# Finding the biaxial strain in the (001) plane at which HfSiSnO6 (P2) reaches a target band gap

At which biaxial strain in the (001) plane does the band gap of HfSiSnO6 (P2) reach 5.117 eV, within 0.010 eV? This question is answered by calculations with HSE06@PBE in GPAW. The calculations use structures that had previously been relaxed with PBE. Only the settings -2, -1, 0, +1 and +2 % can be used in the calculations.

At -1 %, the calculation yields 5.162 eV. The result exceeds the target. With only one run, the direction is not yet known, so 0 % is tried next, giving 5.116 eV. Since this is within the tolerance, the search is complete.